The search covers 11 films that contain silicon and looks for a work function of 4.476 eV ± 0.030 eV. Each candidate gets its own PBEsol calculation in VASP.

From earlier calculations, the candidates have the following mean nearest-neighbour distances:

```
candidate        crystal structure                     film  mean nearest-neighbour distance (Å)
CrCo2Si(110)               Heusler                    7.9 Å                                 2.33
CoRuSi2(001)                  P2_1                   13.7 Å                                 2.33
PtIrSi2(100)                Pmn2_1                    3.5 Å                                 2.37
Zr2TiTaSi4(100)                  –   7 Å, Ta at the surface                                 2.50
HfNiSi2(100)                Pmn2_1                    5.7 Å                                 2.43
HfTiNi2Si4(100)                  –   8 Å, Hf at the surface                                 2.39
Ni2PdSi3(010)                    –  10 Å, Pd at the surface                                 2.33
TiSi2(100)                    Cmcm                    7.0 Å                                 2.47
CrSi2(0001)                 P6_222                   12.6 Å                                 2.40
MgIr2Si(110)               Heusler                    6.3 Å                                 2.53
TiMnSi2(100)                Pmn2_1                    7.5 Å                                 2.38
```

In films that contain silicon, a larger mean nearest-neighbour distance usually comes with a smaller work function, according to earlier results. The search relies on this.

1. The candidate Zr2TiTaSi4(100) goes first and gives 3.947 eV.
2. The result stays under the target. The next candidate, TiMnSi2(100), has a smaller mean nearest-neighbour distance (2.38 Å) and gives 4.487 eV.

This is the crystal sought. The search takes two runs in all.